## Finding the pressure that gives HfNb2N3 (P2/m) a chosen mean nearest-neighbour distance

The question is at which pressure the mean nearest-neighbour distance of HfNb2N3 (P2/m) reaches 2.2111 Å, within 0.0020 Å. Calculations with PET-OMat-S in UPET are used to answer it. Runs can be carried out at 0, 5, 10 and 15 GPa, and at no other setting.

At 10 GPa, the first calculation gives 2.1905 Å. Because pressure usually brings the atoms closer together, the search can respond to a value that is too low in a definite way. It continues with 5 GPa. That run gives 2.2007 Å.

A straight line through the last two runs reaches the target at about −0.1 GPa. The nearest available setting is 0 GPa, which gives 2.2116 Å. This result is within the tolerance. No further run is needed.